**Progress report: searching crystals with the zinc-blende structure for a chosen maximum zone-centre phonon frequency without LO shift**

Which of the 14 crystals with the zinc-blende structure reaches a maximum zone-centre phonon frequency without LO shift of 654.0 cm⁻¹, within 20.0 cm⁻¹? We answer this by calculating candidates one at a time with PET-OMAD-S in UPET. Previous calculations supply the volume per atom of each candidate. They are summarised in the following table.

```
candidate  volume per atom (Å³)
PtGe                      21.26
TiGe                      23.99
ZnO                       11.79
BN                         5.85
MgTe                      33.34
HfGe                      27.22
AlN                       10.50
ZnSe                      22.38
AlSb                      29.15
TaC                       13.76
CdSe                      28.15
HgSe                      28.84
BaO                       25.69
AlAs                      22.90
```

For crystals with the zinc-blende structure, previous results suggest that the volume per atom and the maximum zone-centre phonon frequency without LO shift tend to move in opposite directions: a larger volume per atom mostly means a lower maximum zone-centre phonon frequency without LO shift. The search makes use of this. For the first candidate, BaO, the result is 267.9 cm⁻¹. The result is below the target, which points to a crystal with a smaller volume per atom. Next is TaC (13.76 Å³), giving 642.2 cm⁻¹. The result lies close enough to 654.0 cm⁻¹, which makes this crystal the one we wanted. The search ended after two runs.